Unnamed-code calculations with LDA guide the search. The target is an energy above the undeformed crystal of 1.2 meV/atom for CsSnI3 (cubic perovskite), within 0.2 meV/atom. We vary the biaxial strain in the plane normal to [111]. Our data set gives results at -2.5, -2, -1.5, -1 and −0.5 % only.

At −1 % the calculation gives 0.6 meV/atom.

Our current result is too low. Because the energy rises as the crystal is deformed further, we choose −2 % next. That run gives 2.4 meV/atom.

The target falls between the runs at −2 % and −1 %. We test −1.5 % in between. The result is 1.3 meV/atom.

This lies within the tolerance of the target, so the search ends.